Problem: find the shear strain between [100] and [010] for which the band gap of YSc2InN4 (P2/m) equals 0.615 eV within a tolerance of 0.004 eV. Calculations use PBEsol in CP2K 2026.2. Consider only 0, +1.5, +3 and +4.5 %, since runs at any other setting are not possible here.

A first calculation at +1.5 % gives 0.687 eV. The result exceeds the target. With only one run the direction is unknown, so we calculate at +3 % as well and obtain 0.655 eV. From the last two runs, a linear estimate gives +4.9 %. The run at the nearest setting, +4.5 %, yields 0.618 eV. The tolerance is satisfied, and the search is complete.